We look for a longitudinal speed of sound of 5.87 km/s, within 0.10 km/s, among 10 crystals of space group Cm. Each candidate gets its own MACE-MPA-0 calculation in MACE.

Each candidate's mean atomic mass is already available. The table shows it:

```
candidate	mean atomic mass (u)
Al2GaInS6	43
GaIn5As5N	86
Si3Ge3SnC	54
Si3Sn2C	56
Ga2In4As5P	84
Al4Ni3	41
WSiGe	95
CoNi2PdSi8	42
GeSnPb5C5	107
Si5Ge3C2	38
```

The choice is guided by earlier results. For crystals of space group Cm, a higher mean atomic mass mostly means a lower longitudinal speed of sound.

The first candidate is Al2GaInS6. Its longitudinal speed of sound comes out at 5.45 km/s. Since the result is too low, the next choice is Si5Ge3C2, with a lower mean atomic mass of 38 u. The calculation gives 5.96 km/s. This is within the tolerance. The search is complete.